# Screening crystals that contain sodium for a target effective electron mass

This example shows how to search 10 crystals that contain sodium for an effective electron mass of 0.698 mₑ, to within 0.020 mₑ, by calculating the effective electron mass of one candidate at a time with r2SCAN in VASP 6.6.1. The table below lists the band gap of each candidate, taken from earlier calculations.

```
candidate    structure  band gap (eV)
NaAlTeS           Pmm2          0.652
Na2CdSe2O6        R-3m          4.335
NaCdBO3           C2/c          2.703
NaTlCl3          Fm-3m          1.069
NaN3              R-3m          4.430
NaSrHfNbO6       F-43m          2.991
NaLaTi2O6        Fm-3m          2.239
NaCaYCu2S4       P-42m          1.610
NaCNO              R3m          4.998
K2Na2H4Se3S         Cm          3.141
```

In earlier results for crystals that contain sodium, the band gap and the effective electron mass mostly rise together, with a larger band gap going with a larger effective electron mass. This tells us which candidate to pick.

We start with NaSrHfNbO6, whose effective electron mass comes out as 0.523 mₑ. The result is below the target, so the next candidate should have a larger band gap. We choose K2Na2H4Se3S, with 3.141 eV, and get 0.359 mₑ. This time the rule of thumb fails: K2Na2H4Se3S is further from the target than before. So band gap is not all that counts, and we keep going. Since the value is too low, we look for a larger band gap. NaN3 has 4.430 eV, and its result is 1.490 mₑ. That is too high, so we pick a crystal with a smaller band gap: Na2CdSe2O6, whose band gap is 4.335 eV. It gives 0.685 mₑ. That is close enough to the target of 0.698 mₑ, so the search ends with this crystal.